MoN (WC type): finding the share of Mo replaced by Ta that gives the wanted mean nearest-neighbour distance

For MoN (WC type), which share of Mo replaced by Ta gives a mean nearest-neighbour distance of 2.183 Å? A result within 0.003 Å counts. We find out with MACE-MPA-0 in MACE. Keep the available settings in mind. They are 0, 33.3, 66.7 and 100 %, and nothing in between.

We start at 100 %. The result is 2.226 Å.

Since the first setting was at the end of the list and gave a value that is too high, the remaining settings all lie on one side. We take 33.3 %. The result is 2.185 Å. That is within the tolerance, so the search stops here.